**Reaching a wanted minimum direct gap in Ca2TiSiO6 (Fm-3m) by adjusting the biaxial strain in the (001) plane**

We now ask at which biaxial strain in the (001) plane the minimum direct gap of Ca2TiSiO6 (Fm-3m) reaches 2.668 eV, to within 0.020 eV, and we answer this with calculations using r2SCAN+D3(BJ) in the unnamed code. The calculations, however, can be carried out only at 0, +1.5, +3 and +4.5 %, so any answer has to come from among these settings.

We begin at 0 %, where the calculation yields 2.911 eV. A value that is too high at an end of the range tells us which way to go, since settings exist on one side only. The next step is +3 %, and this run gives 2.667 eV. That falls within the tolerance, so no further runs are needed, and the search is complete after two runs. If we interpolate between the runs, the value of exactly 2.668 eV corresponds to about +2.99 %.